This memo tracks a search over 11 crystals that contain sodium. Target Young's modulus: 113.31 GPa, within 8.00 GPa. Runs use PBE in the unnamed code, one crystal at a time.

Earlier calculations give the formation energy of each candidate:

```
candidate            formation energy (eV/atom)
Na3SbSe4 (I-43m)                         −0.726
Na6CuAuO4 (Cmmm)                         −1.107
Ba2NaCu2AgO4 (P-1)                       −1.418
Na5Li2AgO4 (C2/m)                        −1.087
K3Na2Br5 (I4/mmm)                        −1.729
Na3CuI4 (P-43m)                          −1.035
Na2TiMoO6 (P4/mmm)                       −2.246
NaLi2TlTe3 (P4/mmm)                      −0.498
Na4MgTe2BrCl (I4mm)                      −1.149
NaLaZr2O6 (Cmmm)                         −3.132
NaNbO3 (R3c)                             −2.507
```

For crystals that contain sodium, earlier results show a trend: those with a higher formation energy mostly have a lower Young's modulus. The search uses this.

Run 1 is K3Na2Br5. The Young's modulus comes out at 21.10 GPa. Below target. Next candidate: NaNbO3, whose formation energy is lower at −2.507 eV/atom. Result: 109.03 GPa. This is the crystal in question, and the search is done.